The aim is to find, among 9 crystals of space group Cmmm, a crystal whose linear thermal expansion coefficient at 300 K is 4.69 ×10⁻⁶/K to within 0.20 ×10⁻⁶/K. Candidates are calculated one after another using r2SCAN in VASP.

Values of the Debye temperature, known from earlier calculations, are listed for all candidates below.

```
candidate  elastic Debye temperature (K)
Si3SnO8                              928
Si3GeO8                             1063
HfSi2SnO8                            712
VAl                                  566
Al3Pt5                               320
TaMo                                 314
Si2SnPbO8                            630
VMo                                  400
NbMo                                 360
```

Earlier results for crystals of space group Cmmm show that those with a higher Debye temperature mostly have a smaller linear thermal expansion coefficient at 300 K. This relation guides the choice of the next candidate. For the first candidate, Si2SnPbO8, the linear thermal expansion coefficient at 300 K comes out as 5.02 ×10⁻⁶/K. The last value being too high, Si3SnO8 follows, with a higher Debye temperature of 928 K. It returns 4.73 ×10⁻⁶/K. This is the crystal that was sought, and the search ends here.